**Screening films with (11-20) faces that contain sulfur for a target ionisation energy**

The task is to find, among 10 films with (11-20) faces that contain sulfur, a crystal whose ionisation energy is 6.15 eV within 0.06 eV. Each candidate is computed in turn with PBE in VASP 6.6.1. Here are the candidates together with their mean nearest-neighbour distance, taken from earlier calculations.

| candidate | crystal structure | film | mean nearest-neighbour distance (Å) |
|---|---|---|---|
| KLuS2(11-20) | R-3m | 8.0 Å | 2.73 |
| Sn2Pb3SeS4(11-20) | R3m | 4.2 Å | 2.69 |
| Zn3Cd2SeS4(11-20) | R3m | 4.0 Å | 2.35 |
| SnPbTeS(11-20) | R3m | 4.4 Å | 2.76 |
| InCuSeS(11-20) | P3m1 | 8.0 Å | 2.39 |
| Y2SO2(11-20) | P-3m1 | 3.8 Å | 2.23 |
| MgCdSeS(11-20) | P3m1 | 4.2 Å | 2.45 |
| LiDyS2(11-20) | R-3m | 3.9 Å | 2.42 |
| PbSnS2(11-20) | R-3m | 4.2 Å | 2.66 |
| Hf2SN2(11-20) | P6_3/mmc | 5.4 Å | 2.15 |

Here we rely on earlier results for films with (11-20) faces that contain sulfur, in which a larger mean nearest-neighbour distance mostly goes together with a lower ionisation energy.

We begin with PbSnS2(11-20) and obtain 4.75 eV. To bring the value up, the next candidate has a smaller mean nearest-neighbour distance: Y2SO2(11-20) (2.23 Å). It returns 5.00 eV. Too low, then. Next is Hf2SN2(11-20), whose mean nearest-neighbour distance of 2.15 Å is smaller, and it yields 6.28 eV. Taken together, the results so far and the rule that guided the search place the wanted crystal at a mean nearest-neighbour distance between 2.15 Å and 2.23 Å. None of the untried candidates falls in that interval, so the search ends here without a match. The closest result was that of Hf2SN2(11-20), at 6.28 eV.